Using PBE in VASP, I searched for the strain along [001] under uniaxial stress at which the calculated mean nearest-neighbour distance of HfN (rock salt) equals 2.2683 Å to within 0.0030 Å. Calculations can be carried out only at the following settings: -3, -2, -1 and 0 %.

The initial calculation at -2 % resulted in 2.2219 Å. It is known that stretching a crystal usually moves its atoms apart. As my value so far was too low, I moved to -1 %, where the calculation gave 2.2445 Å. A straight line through the last two runs reaches the target at about +0.1 %. The nearest available setting is 0 %, which gave 2.2672 Å. With this value inside the tolerance, I stopped the search after three runs in total.

The runs discussed so far are summarised below, in the order in which I made them.

```
strain (%)  mean nearest-neighbour distance (Å)
-2                                       2.2219
-1                                       2.2445
0                                        2.2672
```